The task is to find, among 10 crystals of space group P3m1, a crystal with a shear modulus of 44 GPa. The tolerance is 3 GPa. The calculations use PET-MAD-S 1.6 in UPET, one candidate at a time. The volume per atom of every candidate is known from earlier calculations. It is shown below.

```
candidate,volume per atom (Å³)
CdSiSb2,31.103
TaAlCN,12.504
Ga2CS,16.018
NbSi4C5,11.093
Zn3CdS4,20.945
ZnBeS2,17.006
ScTaInC,16.700
Al2CuRh,13.964
NaAgBr2,25.217
GaInSb2,31.994
```

For crystals of space group P3m1, earlier results link volume per atom and shear modulus. When the volume per atom is larger, the shear modulus is mostly lower. This guides the search. First, TaAlCN is calculated. Its shear modulus is 90 GPa. The result is too high. The search moves to a larger volume per atom. The next candidate is NaAgBr2, at 25.217 Å³. It yields 12 GPa. The last two results define a straight line. That line reaches the target at a volume per atom of about 20.001 Å³. Of the candidates left, Zn3CdS4 is nearest (20.945 Å³). It yields 27 GPa. A straight line through the last two results puts the target at a volume per atom of about 16.103 Å³. Among the remaining candidates, Ga2CS comes nearest, at 16.018 Å³. It gives 59 GPa. Drawing a straight line through the two latest results gives a volume per atom of about 18.328 Å³. The nearest candidate left is ZnBeS2, with a volume per atom of 17.006 Å³. Its result is 45 GPa. This value is close enough to 44 GPa. The search is complete after five runs.